Using PBEsol in Quantum ESPRESSO, we calculate the longitudinal speed of sound of 12 crystals of space group Pm-3m one at a time until one lies within 0.10 km/s of 9.52 km/s.

Previous calculations provide the mean nearest-neighbour distance of each candidate. The table lists them.

| candidate | mean nearest-neighbour distance (Å) |
|---|---|
| Na8SeS3 | 2.8396 |
| Na8SeO3 | 2.5185 |
| Sc4CN3 | 2.2532 |
| Li8SeS3 | 2.4714 |
| K4H3Cl | 2.9342 |
| Mg3GaN | 2.3056 |
| K3AgCl4 | 3.0071 |
| K8SeS3 | 3.1856 |
| Na4H3I | 2.8137 |
| Pb4TeSe3 | 3.0958 |
| Ca3SiN | 2.5676 |
| Sc4SbP3 | 2.7025 |

Within crystals of space group Pm-3m, earlier results show that the longitudinal speed of sound is mostly lower when the mean nearest-neighbour distance is larger. Candidates are chosen with this in mind.

The search begins with Li8SeS3, which gives 6.36 km/s. Since the value is below the target, the next choice is Sc4CN3, whose mean nearest-neighbour distance is smaller at 2.2532 Å. The result is 9.56 km/s. This is the crystal the search was looking for.